To find the strain along [100] under uniaxial stress at which Mg4SiGe (P4/mmm) has a volume per atom of 21.20 Å³ (within 0.04 Å³), I ran a series of PET-MAD-S 1.6+D3(BJ) calculations in UPET 0.3.1. Calculations can only be run at the following settings: -3, -1.5, 0, +1.5 and +3 %.

At 0 %, the calculation gives 20.90 Å³. At this point the result is too low. It is known that stretching a crystal usually gives it more volume, so the search moves to +3 %. This gives 21.31 Å³. Drawing a straight line through the two most recent points puts the target near +2.2 %, so the next run is at +1.5 %, the closest setting available, and it yields 21.10 Å³. The target of 21.20 Å³ falls between the results obtained at the neighbouring settings +1.5 % and +3 %. Neither is within the tolerance, so no setting is found. The closest result is the one for +1.5 %, namely 21.10 Å³. A linear estimate between the two points gives about +2.2 %.